In this part I wanted to find out at which biaxial strain in the (100) plane the in-plane stress of LiLa2RuO6 (P2_1/c) reaches 2.416 GPa, within 0.300 GPa. To answer this I ran calculations with PBE in VASP. I could only run the calculations at -1.5, -0.75, +0.75 and +1.5 %.

At -0.75 %, where I began, the value came out as -1.389 GPa. Because more stretching needs more tensile stress, and my value was too low, I tried +0.75 % next and obtained 1.342 GPa. From a linear estimate based on the last two runs, the target should be at about +1.34 %. I ran the closest available setting, +1.5 %, and got 2.613 GPa. The result is within the tolerance, which ended the search after three runs.

Here are all the runs described above, in the order in which I carried them out.

| strain (%) | in-plane stress (GPa) |
|---|---|
| -0.75 | -1.389 |
| 0.75 | 1.342 |
| 1.5 | 2.613 |